# Searching among crystals that contain barium for a wanted maximum zone-centre phonon frequency without LO shift

We want to find, among 12 crystals that contain barium, a crystal with a maximum zone-centre phonon frequency without LO shift of 812.93 cm⁻¹, allowing 20.00 cm⁻¹ either way. The maximum zone-centre phonon frequency without LO shift is calculated for one candidate after another with PET-MAD-S 1.6+D3(BJ) in UPET.

The following table collects the volume per atom of each candidate from earlier calculations.

```
candidate            volume per atom (Å³)
Ba2SnPbH8 (P4mm)                     15.3
Ba2YNbO6 (Fm-3m)                     15.0
Ba2Zr2N3F3 (P-4m2)                   15.7
BaHgCl2F2 (R-3m)                     25.4
BaLiTeF (P4/nmm)                     24.2
BaMg2F6 (P-3m1)                      13.1
Cs2Ba2Br3Cl3 (Pmm2)                  44.9
Ba2SnPbCl8 (P4mm)                    28.2
Ba2SnPbO6 (Fm-3m)                    14.9
Ba2SnPbF8 (P4mm)                     17.2
BaZnCl2F2 (R-3m)                     23.2
BaCdCl2F2 (R-3m)                     24.1
```

A useful pattern from earlier results: among crystals that contain barium, a larger volume per atom mostly comes with a lower maximum zone-centre phonon frequency without LO shift. We will use this as a guide.

To begin, we take Ba2SnPbH8, which gives 1295.60 cm⁻¹. We are above the target, so we go to Ba2SnPbCl8, whose volume per atom of 28.2 Å³ is larger. This gives 290.03 cm⁻¹. A linear estimate from the last two results suggests a volume per atom of about 21.5 Å³. Among the crystals still left, BaZnCl2F2 is nearest, at 23.2 Å³. Its result is 441.79 cm⁻¹. Since the value falls short, we look for a smaller volume per atom. Ba2Zr2N3F3 has 15.7 Å³, and its result is 822.00 cm⁻¹. This is within the tolerance of the target, so this crystal is the one we were looking for.